# Searching crystals of space group P3m1 for a wanted effective electron mass

Which of these 15 crystals of space group P3m1 has an effective electron mass of 0.55 mₑ, within 0.04 mₑ? I calculated the effective electron mass one candidate at a time with PBE in VASP. The table lists the band gap of each candidate, known from previous calculations.

```
candidate    band gap (eV)
MgGeO2                1.45
Zn6Te2Se3S            0.34
HfSnC2                0.71
Zn3Be2Hg3S8           0.34
Zn6SeS5               1.47
CsLiS2                1.04
Zn5SnSe3S3            0.56
Hf2Si3C5              1.02
Zn2CdSe3              0.68
CdPbS2                1.26
CaZnCd2O4             0.62
Mg2ZnCdS4             1.92
Cd4Te3Se              0.32
ScAl3N4               3.01
SnC3O8                1.28
```

Guide for the choice: in earlier results for crystals of space group P3m1, those with a larger band gap mostly also have a larger effective electron mass. Starting with Hf2Si3C5, the calculated effective electron mass is 0.60 mₑ. That's too high, so next is a crystal with a smaller band gap: HfSnC2, at 0.71 eV. It gives 0.54 mₑ. So this crystal is the one, and no further candidates need checking.